Among 10 phosphorus-doped crystals that contain carbon, a crystal with a change in volume per atom of 2.02 % ± 0.30 % is sought. Candidates are calculated one after another using UPET at the PET-OMat-S level.

The table below lists the distance to the site's neighbours of the candidates, as determined in earlier calculations.

| candidate | crystal structure | defect | mean distance to neighbours (Å) |
|---|---|---|---|
| Si3SnC4 | P-43m | P-doped, cell of 32 atoms | 1.84 |
| Si2GeSnC2 | I-4m2 | P-doped, cell of 30 atoms | 1.87 |
| Si3C | P-4m2 | P-doped, cell of 32 atoms | 1.96 |
| Si5GeC4 | Cm | P-doped, cell of 30 atoms | 1.85 |
| Si3GeC2 | Pm | P-doped, cell of 24 atoms | 2.25 |
| Si3Ge2Sn2C3 | P3m1 | P-doped, cell of 30 atoms | 1.87 |
| Ti2AlC | P6_3/mmc | P-doped, cell of 32 atoms | 2.29 |
| Ti3C2F | P-4m2 | P-doped, cell of 24 atoms | 2.39 |
| Ta2NbC3 | Immm | P-doped, cell of 30 atoms | 2.45 |
| TiSi3C4 | P3m1 | P-doped, cell of 32 atoms | 2.26 |

The choice of candidates is guided by earlier results for phosphorus-doped crystals that contain carbon, in which a larger distance to the site's neighbours mostly goes with a larger change in volume per atom.

1. Starting with P-doped Si3Ge2Sn2C3, a value of -2.89 % was obtained.
2. Being below the target, the result points to a larger distance to the site's neighbours. For P-doped TiSi3C4 (distance to the site's neighbours 2.26 Å), the calculation gave 3.31 %.
3. Joining the last two results by a straight line, the target corresponds to a distance to the site's neighbours of approximately 2.18 Å. The calculation for P-doped Si3GeC2, the nearest remaining candidate at 2.25 Å, gave -1.04 %.

The range from 2.25 Å to 2.26 Å is indicated for the distance to the site's neighbours of the wanted crystal by the results so far and by the rule used to guide the search. No untried candidate is found in that range, so the search is closed without a result. The closest value obtained was that of P-doped TiSi3C4, 3.31 %.